## Minimum direct gap of Cs2SnCl6 (Fm-3m) as a function of pressure

This section determines, by PBEsol calculations in Quantum ESPRESSO, the pressure that brings the minimum direct gap of Cs2SnCl6 (Fm-3m) to 2.59 eV within 0.02 eV. Calculations are available only at the following settings: 0, 1.5, 3, 4.5 and 6 GPa.

The first run, at 1.5 GPa, gives 2.39 eV. Since the result lies below the target and one run fixes no direction, a further run is made at 3 GPa. It yields 2.27 eV. From the last two runs a linear estimate gives about -1.0 GPa, so the next run is at 0 GPa, the nearest setting to it. It returns 2.58 eV. The result, 2.58 eV at 0 GPa, lies within the tolerance. The search ends after three runs.